Determination of the pressure at which TiCo (CsCl type) attains a prescribed Fermi velocity

The aim is to find the pressure that brings the Fermi velocity of TiCo (CsCl type) to 4.161 ×10⁵ m/s, within 0.008 ×10⁵ m/s. This is done by a sequence of calculations with r2SCAN in VASP. The settings open to calculation are restricted to 0, 4, 8 and 12 GPa.

A first calculation is made at 0 GPa, giving 4.107 ×10⁵ m/s. The first run was made at the outermost setting available, and the value it gave lies below the target. Only settings on one side therefore remain, and the next run is made at 4 GPa, which gives 4.156 ×10⁵ m/s. The tolerance is thereby met, and no further runs are needed.